This section locates the number of layers at which the calculated band gap of SnSeS (P3m1) equals 2.22 eV, within 0.04 eV. All runs use PBE0@PBE in GPAW. These calculations start from structures relaxed with r2SCAN+D3(BJ). No setting other than 1, 2, 3 and 5 layers can be sampled.

Starting from 5 layers, the calculation gives 1.56 eV. The opening run at the edge of the range produced a value that is too low. With one side excluded, the search continues at 2 layers, which yields 2.22 eV. This lies within the tolerance, and the search ends after two runs.